Which of 11 crystals of three elements has a minimum direct gap of 1.1 eV, within 0.1 eV? Each candidate is calculated in turn. The calculations use PBEsol in ABINIT. The table below shows the formation energy for each candidate. These values come from earlier calculations.

```
candidate     structure  formation energy (eV/atom)
Ga2CS               R3m                       -0.06
TiSiC2              R3m                       -0.08
Ca3PH3            Pm-3m                       -0.58
CaMgO2             R-3m                       -2.83
Ga2AsP             P3m1                       -0.35
TiSiO4            F-43m                       -2.95
TiCoBi     half-Heusler                       -0.34
Y3TaO7             Cmcm                       -3.50
LiSbS2             P3m1                       -0.60
CaBe2P2           P-3m1                       -0.77
LiPO3              R-3c                       -2.09
```

The candidates are crystals of three elements. For such crystals of three elements, earlier results link a higher formation energy with a smaller minimum direct gap in most cases. The choice relies on this link.

TiCoBi is calculated first. Its minimum direct gap is 1.6 eV. This lies above the target. The search moves to a higher formation energy. The candidate is Ga2CS (-0.06 eV/atom), and it gives 1.1 eV. The match is found. The search ends here, after two runs.